The question addressed by these PBEsol calculations in GPAW is at which strain along [0001] under uniaxial stress the Fermi velocity of CdSnAsP (R3m) equals 3.68 ×10⁵ m/s, within a tolerance of 0.01 ×10⁵ m/s. Runs can be performed at -2.4, -1.6, -0.8 and 0 %, and at no settings in between.

The first run, at 0 %, gives 3.77 ×10⁵ m/s. The opening run sat at one end of the available settings, and the value it produced was too high. The remaining candidates all lie on one side, so -0.8 % comes next. Its result is 3.74 ×10⁵ m/s.

From the last two runs, a linear estimate puts the target at about -2.40 %. The closest setting available is -2.4 %, and there the result is 3.68 ×10⁵ m/s. Since this falls within the tolerance, the search is finished.